For MnFe2Co2NiPdPt (R3m), the task is to find the pressure at which the maximum atomic spin moment comes to 3.24 μB, give or take 0.02 μB. The runs were done with PBE in the unnamed plane-wave code. Keep in mind that we can only run the calculations at 0, 3, 6 and 12 GPa, so the answer has to be one of those settings.

Starting at 0 GPa, the value is 3.36 μB.

Starting at an extreme setting has a useful consequence here: the value was too high, so every remaining candidate lies on the same side. The next run used 6 GPa and returned 3.24 μB. That is close enough to 3.24 μB, so no further runs were needed.